### A crystal of specified mean nearest-neighbour distance from crystals that contain aluminium

The 12 crystals that contain aluminium are searched for a mean nearest-neighbour distance of 1.739 Å, within 0.030 Å, by calculating one candidate at a time with rev-vdW-DF2 in Quantum ESPRESSO 7.5. Already known for all candidates is the mean atomic mass:

| candidate | structure | mean atomic mass (u) |
|---|---|---|
| AlPN2 | C2/m | 21.5 |
| Al2TlPC | P4mm | 60.3 |
| Al3AsSeS2 | Cm | 42.7 |
| NbAlW | P-6m2 | 101.2 |
| Al2TeSe | P-6m2 | 65.1 |
| AlBP2 | C2/m | 24.9 |
| Al2TeSe | P3m1 | 65.1 |
| AlB3PN3 | P-6m2 | 16.6 |
| Al3InSe4 | Cm | 64.0 |
| AlB7N8 | Amm2 | 13.4 |
| AlBAs2 | Amm2 | 46.9 |
| Al3B5P8 | Pmm2 | 23.9 |

Among crystals that contain aluminium, those with a higher mean atomic mass have mostly had a larger mean nearest-neighbour distance in earlier results, and the choice of candidates follows this.

1. Al2TeSe (P3m1) comes first and gives 2.565 Å.
2. This is too high, so a crystal with a lower mean atomic mass comes next: AlB7N8, with 13.4 u. It gives 1.468 Å.
3. A straight line through the last two results puts the target at a mean atomic mass of about 26.2 u. Of those left, AlBP2 comes nearest (24.9 u) and gives 2.004 Å.
4. A straight line through the last two points calls for a mean atomic mass of about 19.2 u. AlPN2, whose mean atomic mass is 21.5 u, comes nearest and gives 1.723 Å.

The value falls inside the tolerance, so the search stops with this crystal.